Among 10 crystals that contain selenium, we look for a maximum zone-centre phonon frequency without LO shift of 395.58 cm⁻¹ within 8.00 cm⁻¹, computing each candidate with PET-MAD-S 1.6 in UPET 0.3.1. For each candidate, the mean nearest-neighbour distance is known from earlier calculations. The table lists these values.

```
candidate	structure	mean nearest-neighbour distance (Å)
ZnHgTeSe	P3m1	2.56
Mg2ZnCdSe4	Cm	2.53
LiBiSe2	P4mm	2.69
Be2Cd2Te3Se	R3m	2.47
CsInTeSe	Pmm2	2.89
TiZnCu2Se2S2	Fmm2	2.32
Zn8Te3Se3S2	Pm	2.44
NaBiSe2	R-3m	2.99
LiAuSe	P6_3/mmc	2.73
BaTiAg2Se4	I222	2.58
```

Among crystals that contain selenium, a larger mean nearest-neighbour distance has mostly gone together with a lower maximum zone-centre phonon frequency without LO shift in earlier results, and the search makes use of this. Candidate one is BaTiAg2Se4, which yields 323.87 cm⁻¹. The result lies below the target. We move to a smaller mean nearest-neighbour distance and choose Zn8Te3Se3S2 (2.44 Å), which yields 296.32 cm⁻¹. For Zn8Te3Se3S2 the value moves the wrong way. The mean nearest-neighbour distance guides the search only in part, and we continue. To raise the result, we pick TiZnCu2Se2S2, whose mean nearest-neighbour distance is smaller at 2.32 Å. The calculation gives 390.10 cm⁻¹. This crystal is the one the search looks for, and the search ends after three runs.